The task is to identify which of 15 crystals that contain calcium has a volume per atom within 0.90 Å³ of 15.69 Å³, calculating the volume per atom with PBE in VASP 6.6.1 for one candidate at a time.

The mean atomic mass of each candidate is already known and listed below.

```
candidate            mean atomic mass (u)
CaB6 (Pm-3m)                         15.0
CaSn3N2 (P6/mmm)                     70.7
CaGa2O2 (C2/m)                       42.3
Ca3P (P6_3/mmc)                      37.8
Ca2Cl (R-3m)                         38.5
CaHf4 (P6/mmm)                      150.8
CaPb2 (R-3m)                        151.5
Ca2SeI2 (P6/mmm)                     82.6
Ca2Si3N3 (R32)                       25.8
CaInH (Pmmm)                         52.0
CaF2 (P4/mmm)                        26.0
Ca2Se (P-4m2)                        53.0
CaNi2 (cubic Laves)                  52.5
CaNb2O5 (P6mm)                       38.2
CaZr2N3 (Cmmm)                       44.1
```

The search draws on a trend seen earlier for crystals that contain calcium: a higher mean atomic mass mostly comes with a larger volume per atom. Candidate 1, CaHf4, yields 31.30 Å³. The result exceeds the target. Moving to a lower mean atomic mass, we take CaSn3N2 (70.7 u), which gives 19.71 Å³. Linear estimate from the last two results: a mean atomic mass of about 42.9 u. Nearest remaining candidate: CaGa2O2 (42.3 u). Result: 20.00 Å³. The result for CaGa2O2 departs from the expected trend, which shows that the mean atomic mass is only a rough guide. The search proceeds. Since the value is above the target, the next candidate has a lower mean atomic mass: Ca2Si3N3 at 25.8 u, giving 15.01 Å³. This crystal fits the requirement within the tolerance, which completes the search after four runs.